Which of 10 germanium vacancies has a defect formation energy of 1.7 eV, to within 0.4 eV? The defect formation energy is obtained candidate by candidate from MACE-MPA-0 calculations in MACE.

Values of outward shift of the neighbours for the candidates, obtained in earlier calculations, are collected in the table below.

| candidate | crystal structure | defect | mean outward shift of neighbours (Å) |
|---|---|---|---|
| Ge3N4 | Fd-3m | Ge vacancy (6-fold site), cell of 27 atoms | 0.2 |
| GeSn | wurtzite | Ge vacancy, cell of 35 atoms | −0.4 |
| SiGe2Sn | P3m1 | Ge vacancy (next to 1 Si and 3 Sn), cell of 31 atoms | −0.4 |
| SiGe15 | Pm | Ge vacancy (site 15 of 15), cell of 31 atoms | −0.3 |
| SiGe2SnO8 | Imm2 | Ge vacancy (site 2 of 2), cell of 35 atoms | 0.1 |
| Ti2SiGe | Pmmm | Ge vacancy, cell of 31 atoms | 0.0 |
| Si8Ge3Sn | P3m1 | Ge vacancy (site 3 of 3), cell of 35 atoms | −0.2 |
| ZrHfGe2O8 | I-4 | Ge vacancy (site 1 of 2), cell of 23 atoms | 0.2 |
| SiGe5 | P6_3mc | Ge vacancy (site 5 of 5), cell of 47 atoms | −0.3 |
| Pt8Si5Ge3 | Pm | Ge vacancy (next to 1 Ge, 6 Pt and 1 Si), cell of 31 atoms | 0.0 |

Earlier calculations on germanium vacancies indicate that outward shift of the neighbours and defect formation energy mostly rise together: a larger outward shift of the neighbours usually accompanies a higher defect formation energy. The candidates are chosen accordingly.

1. The initial calculation, for the Ge vacancy in Si8Ge3Sn, yields 2.7 eV.
2. Since the result is too high, the Ge vacancy in SiGe15 is chosen next for its smaller outward shift of the neighbours (−0.3 Å). Its calculation yields 1.9 eV.

With its result inside the tolerance, this crystal is the one sought, and no further candidates are examined.